Our question: at what biaxial strain in the (001) plane does the mean nearest-neighbour distance of NbBi (I4_1md) reach 2.8741 Å, within 0.0010 Å? We answer it with PBE calculations in GPAW 26.7.0. Our choice is limited to -1.6, -0.8, 0, +0.8 and +1.6 %. Any other setting is outside what we can compute.

First try: 0 %. This gives 2.8862 Å. We are too high at the moment. Recall that stretching a crystal usually moves its atoms apart. This points us to -0.8 %, which gives 2.8792 Å. A linear estimate from the last two runs puts the target near -1.38 %. We take the closest setting we have, -1.6 %. The result is 2.8738 Å. This is close enough to the target of 2.8741 Å. We stop here.

All runs are collected in the following table. They appear in the order in which they were done.

```
strain (%)  mean nearest-neighbour distance (Å)
0                                        2.8862
-0.8                                     2.8792
-1.6                                     2.8738
```